## Search over pressure for a target band gap of WMoS4 (P-6m2)

The aim is a band gap of 0.46 eV for WMoS4 (P-6m2), within 0.02 eV, and the pressure needed for it is determined by calculation (PBE+D3(BJ), GPAW 26.7.0). The runs are limited to 0, 1.5, 3 and 6 GPa, and no other settings can be calculated.

A first run was made at 0 GPa, giving 0.79 eV. Since the first run, at an extreme setting, gave a value that was too high, the settings on one side only are left. The next run is made with 1.5 GPa, giving 0.69 eV. A straight line through the last two runs reaches the target at about 4.9 GPa. The nearest available setting, 6 GPa, was run next and gave 0.47 eV. As the target is reached within the tolerance, the search is stopped. Three runs were made in all.